### Finding the biaxial strain in the (001) plane at which Zr3HfO8 (Amm2) attains a chosen minimum direct gap

At what biaxial strain in the (001) plane does Zr3HfO8 (Amm2) reach a minimum direct gap of 4.301 eV, within 0.005 eV? I addressed this with a series of PBE calculations in VASP. Calculations can be carried out only at the following settings: -1.5, -1, -0.5 and 0 %.

The initial calculation at −0.5 % resulted in 4.237 eV. With the result below the target and no direction yet known, I tried −1 % next, which gave 4.270 eV.

A straight line through the last two runs reaches the target at about −1.47 %. The nearest available setting is −1.5 %, which gave 4.303 eV. With this value inside the tolerance, I stopped the search after three runs in total.